**Finding the pressure that gives BaSrZr2O6 (Imm2) the wanted minimum direct gap**

At which pressure does the minimum direct gap of BaSrZr2O6 (Imm2) reach 4.30 eV, within 0.01 eV? We answer this with r2SCAN calculations in VASP. The workflow accepts only 0, 4, 8 and 16 GPa as settings, so the answer has to come from this list.

The first run, at 0 GPa, gives 4.09 eV. Our first run sits at an extreme setting, and its value comes out too low. Only settings on one side remain, so we try 4 GPa next, which gives 4.18 eV. Fitting a straight line to the last two runs puts the target near 9.3 GPa. We take 8 GPa, the closest setting, which yields 4.24 eV. We keep going the same way and try 16 GPa, which gives 4.30 eV. That is within the tolerance, so no further runs are needed.